The target is a mean nearest-neighbour distance of 2.0686 Å for NaScHf2O6 (Pmm2), within 0.0005 Å, and the setting to be found is the pressure. All runs use PBEsol in GPAW 26.7.0. Calculations can be run only at the following settings: 0, 1.5, 3 and 4.5 GPa.

At 4.5 GPa, the first calculation gives 2.0665 Å.
The value so far is too low. Since pressure usually brings the atoms closer together, the next run moves to 3 GPa, which gives 2.0689 Å.
This meets the tolerance, and no further runs are needed.